Adjusting strain along [100] under uniaxial stress to reach a chosen transverse strain in TiAu4 (I4/m)

Goal: a transverse strain of -0.425 % (tolerance 0.060 %) for TiAu4 (I4/m), by adjusting the strain along [100] under uniaxial stress. Method: EAM in LAMMPS. Only the settings -1.5, -0.75, +0.75 and +1.5 % are open to me for calculations.

The first run, at -0.75 %, gave 0.363 %.

So far the result is too high. It is known that a crystal that is stretched in one direction usually shrinks across it. On that basis I continued with +1.5 %, which gave -0.630 %.

From a straight line through the last two runs I expected the target near +1.04 %. The run at +0.75 %, the nearest setting, gave -0.310 %.

I found no setting that gives -0.425 % within the tolerance. The settings +0.75 % and +1.5 % are adjacent, and their results lie on either side of the target without reaching it. Of the two, +0.75 % comes closest with -0.310 %. Interpolating linearly, the target would be reached at about +1.02 %.